## HfCo5NiGe6 (Cmm2): finding the pressure that gives the wanted density

At which pressure does the density of HfCo5NiGe6 (Cmm2) come to 9.9 g/cm³, within 0.1 g/cm³? We run PBEsol calculations in VASP to find out. We restrict the search to 0, 5, 10 and 15 GPa, since the setup allows runs at these settings only.

We start at 0 GPa and get 9.7 g/cm³. The last run leaves the value too low. It is known that pressure raises the density. Accordingly, the next run takes 10 GPa, giving 10.2 g/cm³.

By a linear estimate, the target lies at about 4.0 GPa. The run at 5 GPa, the nearest available setting, gives 9.9 g/cm³. The result matches 9.9 g/cm³ within the tolerance, and the search stops after three runs.